We sought, among 11 crystals of four elements, a crystal with an effective electron mass of 0.212 mₑ, within 0.010 mₑ. The effective electron mass was calculated for one candidate at a time with PBEsol in VASP 6.6.1. The following table lists, for each candidate, the band gap established in earlier calculations.

```
candidate     structure  band gap (eV)
KScSiO4            P6_3            4.3
LaScPbO4           I4mm            2.0
Sr2MgTeO6          C2/m            2.7
ScGaIn6O12           R3            1.7
AlGaInN3         Cmc2_1            1.4
Sr2ScTaO6         Fm-3m            3.1
SrTi2SnO6         Fm-3m            1.4
Al4In2Sb3As3         Cm            0.3
MgZn4S3O2          Imm2            0.8
Hf2GeSnO8         I-4m2            3.2
CsPbBr2Cl        P4/mmm            1.5
```

Among crystals of four elements, a larger band gap has in earlier results mostly gone with a larger effective electron mass. The selection of candidates was guided accordingly.

1. The first calculation, for CsPbBr2Cl, yields an effective electron mass of 0.197 mₑ.
2. This is too low, so a crystal with a larger band gap was chosen next: ScGaIn6O12, with a band gap of 1.7 eV. It gives 0.209 mₑ.

This is the crystal sought, identified after two runs.